### Pressure and the lattice parameter c of Zn3Cd2Te4Se (R3m)

Problem: determine the pressure that gives Zn3Cd2Te4Se (R3m) a lattice parameter c of 53.23 Å ± 0.03 Å. Method: PBEsol, as run in VASP. The setting can take only the values 0, 0.5, 1, 1.5 and 2 GPa, and each run uses one of these.

A first calculation at 0 GPa gives 53.49 Å.

The current value is too high, and pressure usually shortens the lattice parameters. Accordingly, 0.5 GPa is chosen next. It gives 53.32 Å.

The change was in the right direction but too small. Going on to 1 GPa gives 53.16 Å.

The target of 53.23 Å falls between the results of two adjacent settings, 0.5 GPa and 1 GPa. Both miss the tolerance. The nearer result belongs to 1 GPa and is 53.16 Å. On a straight line between the two results, the target is reached at about 0.78 GPa.